The target is a formation energy of -1.63 eV/atom, with a tolerance of 0.10 eV/atom, and the candidates are 12 crystals that contain silicon. Their formation energy is calculated one by one with SevenNet-0 in SevenNet 0.13.0. The known values of the mean atomic mass for the candidates are collected in the following table.

```
candidate	mean atomic mass (u)
PtRuRe2Si2 (Pmn2_1)	120.79
Si4Ge3Sn3 (Imm2)	68.64
CoNiPtSi6 (P3m1)	53.47
ZrCo2Si6 (I4/mmm)	41.96
SiGe2Sn3O12 (P2)	40.08
SiSn2C (R3m)	69.38
SiSn3O8 (Pmmm)	42.68
Pd3PtSi8 (Pm-3m)	61.59
SnSiO4 (I4_1md)	35.13
Si3GeO8 (C2/m)	23.74
Zr2NbSiO8 (I-4)	35.95
TiNbSi4 (Amm2)	42.19
```

Among crystals that contain silicon, earlier results show that those with a higher mean atomic mass mostly also have a higher formation energy. This trend guided the choice of candidates.

As a starting point, Si4Ge3Sn3 is calculated, giving a formation energy of 0.08 eV/atom. This is too high, so a crystal with a lower mean atomic mass is tried next: Si3GeO8, whose mean atomic mass is 23.74 u. It gives -2.38 eV/atom. A straight line through the last two results puts the target at a mean atomic mass of about 37.43 u. Of the remaining candidates, Zr2NbSiO8 comes nearest, with 35.95 u, and it gives -2.94 eV/atom. Against the rule of thumb, Zr2NbSiO8 lies further from the target than the previous candidate. Evidently the mean atomic mass is not all that counts, and further candidates are considered. Since the result lies below the target, the next candidate should have a higher mean atomic mass. This is Pd3PtSi8, with 61.59 u, and its calculation gives -0.29 eV/atom. A linear estimate from the two most recent results places the target near a mean atomic mass of 48.62 u. Among the crystals left, CoNiPtSi6, with 53.47 u, is closest and yields -0.44 eV/atom. The value exceeds the target, and the search therefore moves to a lower mean atomic mass. For SiGe2Sn3O12, with a mean atomic mass of 40.08 u, the result is -1.69 eV/atom. Since this lies within the tolerance, the crystal in question is the one sought, and the search stops after six runs.